The pressure is varied until the volume per atom of In3BP4 (P-43m) equals 21.37 Å³ to within 0.03 Å³. Each run is a calculation with PBE in GPAW. Runs can be carried out at 0, 0.5, 1, 1.5 and 2 GPa only.

A first calculation is carried out at 0 GPa. It gives 21.89 Å³. With the value too high, the relation that pressure lowers the volume per atom determines the side on which to continue. The run at 0.5 GPa returns 21.75 Å³. A straight line through the last two runs reaches the target at about 1.86 GPa. The nearest available setting is 2 GPa, which gives 21.35 Å³. This result is within the tolerance, and the search ends after three runs.